The question is which of 13 crystals that contain nitrogen has a band gap of 1.263 eV, to within 0.100 eV. The band gap is calculated for one candidate at a time with HSEsol in VASP 6.6.1. The crystal structures had been relaxed beforehand with PBE.

Below, for each candidate, is its mean atomic mass, which is known beforehand.

| candidate | structure | mean atomic mass (u) |
|---|---|---|
| AlN | wurtzite | 20.5 |
| MgSiN2 | R3m | 20.1 |
| MgSnN2 | R3m | 42.8 |
| AlGaPN | R3m | 35.4 |
| ScInN2 | P4/mmm | 46.9 |
| CdSnSbN | P3m1 | 91.7 |
| YSc2GaN4 | I-4m2 | 38.1 |
| Sc2AlN3 | I4/mmm | 26.5 |
| Mg4SnN4 | P-43m | 30.2 |
| MgAgN | half-Heusler | 48.7 |
| HfCdSbN | P3m1 | 106.7 |
| YAlInN3 | P3m1 | 45.5 |
| HgIr3N | Pm-3m | 158.3 |

Earlier results for crystals that contain nitrogen show that those with a higher mean atomic mass mostly have a smaller band gap, which guides the choice here.

The calculation for AlN, the first candidate, gives 5.333 eV.

As the result is above the target, the next candidate should have a higher mean atomic mass. HgIr3N, at 158.3 u, comes out at 0.000 eV.

Too low. Moving to a lower mean atomic mass, we try CdSnSbN (91.7 u), which gives 0.000 eV.

As the result is below the target, the next candidate should have a lower mean atomic mass. MgAgN, at 48.7 u, comes out at 0.000 eV.

The value falls short, so we pick Sc2AlN3, with a lower mean atomic mass of 26.5 u. Result: 1.278 eV.

That matches the target of 1.263 eV. Search closed after five runs.